### Effect of biaxial strain in the (0001) plane on the volume per atom of Al2SbP (R3m)

Calculations with LDA, performed in GPAW, are used to determine the biaxial strain in the (0001) plane at which Al2SbP (R3m) attains a volume per atom of 24.811 Å³, within 0.060 Å³. The setting can take only the values -1.2, 0, +1.2 and +2.4 %, and no others are available for calculation.

At 0 %, the first run yields 23.977 Å³. At this stage the result was too low. It is known that stretching a crystal usually gives it more volume. Accordingly, the search moved to +1.2 %, where the calculated value was 24.398 Å³. A straight line through the last two runs reaches the target at about +2.4 %. The nearest available setting, +2.4 %, gives 24.825 Å³. This satisfies the tolerance. In total the search comprised three runs.